Finding the biaxial strain in the (001) plane that gives Y2C3N6 (C2/m) a chosen density

Using LC-ωPBE in the unnamed plane-wave code, we look for the biaxial strain in the (001) plane that brings the density of Y2C3N6 (C2/m) to 3.421 g/cm³, within 0.010 g/cm³. The answer has to come from a fixed set of settings, because runs are possible only at -2.4, -1.2, 0, +1.2 and +2.4 %.

A first calculation at 0 % gives 3.556 g/cm³. The last value is too high, and stretching a crystal usually lowers its density. So we step to +1.2 %, where the calculation returns 3.486 g/cm³. A straight line through the last two runs reaches the target at about +2.3 %. The nearest available setting is +2.4 %, which gives 3.418 g/cm³. This result meets the target within the tolerance, and the search ends.

All runs from the steps above appear below, listed in the order we made them.

| strain (%) | density (g/cm³) |
|---|---|
| 0 | 3.556 |
| 1.2 | 3.486 |
| 2.4 | 3.418 |